We wish to identify which of 10 crystals that contain gallium comes within 0.01 mₑ of an effective hole mass of 0.12 mₑ. Each candidate is calculated separately in GPAW with revPBE. The following table gives the band gap for every candidate. These values were obtained in earlier calculations.

```json
[
  {"candidate": "GaBP2 (P3m1)", "band gap (eV)": 0.403},
  {"candidate": "GaAlP2 (P3m1)", "band gap (eV)": 1.520},
  {"candidate": "Al3GaSb2As2 (Cmm2)", "band gap (eV)": 0.438},
  {"candidate": "YAl2GaN4 (P3m1)", "band gap (eV)": 2.038},
  {"candidate": "GaP (zinc blende)", "band gap (eV)": 1.411},
  {"candidate": "Ga8As3P5 (Pm)", "band gap (eV)": 0.814},
  {"candidate": "Al3GaSb3As (R3m)", "band gap (eV)": 0.339},
  {"candidate": "ScAlGaN3 (Imm2)", "band gap (eV)": 1.706},
  {"candidate": "AlGaInP3 (Imm2)", "band gap (eV)": 1.339},
  {"candidate": "YAlGaN3 (Imm2)", "band gap (eV)": 1.290}
]
```

Earlier results for crystals that contain gallium show that those with a larger band gap mostly have a larger effective hole mass. We use this trend to guide our choice.

A first calculation is made for ScAlGaN3. The result is 0.46 mₑ. The result exceeds the target. Following the rule of thumb, we move to a smaller band gap and calculate Ga8As3P5, whose band gap is 0.814 eV. The result is 0.15 mₑ. The result lies above the target. We therefore turn to Al3GaSb2As2, which has a smaller band gap of 0.438 eV, and obtain 0.13 mₑ. This is the crystal we were looking for, and the search ends here after three runs.